Among 12 crystals of two elements, one with a degree of spin polarisation near the Fermi level within 3.00 % of 101.13 % is sought. Calculations with SCAN in VASP 6.6.1 are run for one candidate at a time. Before these calculations, the crystal structures had been relaxed with PBEsol.

Already available for all candidates is the mean atomic mass, given in this table.

| candidate | mean atomic mass (u) |
|---|---|
| FeNi (R-3m) | 57 |
| CoIr (P-3m1) | 126 |
| FePd3 (Pmmm) | 94 |
| Co2Pd (I4/mcm) | 75 |
| VO2 (rutile) | 28 |
| CoNi (CsCl type) | 59 |
| GdCo5 (P6/mmm) | 75 |
| FeNi (WC type) | 57 |
| MnW (Cmm2) | 119 |
| GdCd (CsCl type) | 135 |
| FePt (WC type) | 125 |
| MnW (CsCl type) | 119 |

Guided by earlier results for crystals of two elements, the search assumes that a higher mean atomic mass mostly means a lower degree of spin polarisation near the Fermi level.

The search begins with FePd3, which gives 54.05 %. Since the value is below the target, a candidate with a lower mean atomic mass is chosen: VO2, at 28 u. Its result is 100.00 %. With this result, the search has found its crystal.